The aim is to find the biaxial strain in the (0001) plane that brings the density of Fe2BiSbO6 (R3) to 7.794 g/cm³, within a tolerance of 0.010 g/cm³. The calculations are carried out with PBEsol in VASP 6.6.1. No settings other than -1.5, -0.75, 0, +0.75 and +1.5 % could be computed in this series.

The first run, at 0 %, gave 7.726 g/cm³. The present result is too low, and because stretching a crystal usually lowers its density, the appropriate side of the range is clear. The next run, at -1.5 %, returned 7.846 g/cm³.

According to a linear estimate based on the last two runs, the target lies at about -0.85 %. The nearest possible setting is -0.75 %, and it gave 7.787 g/cm³. The result agrees with the target of 7.794 g/cm³ within the tolerance, so no further runs are needed. The search took three runs.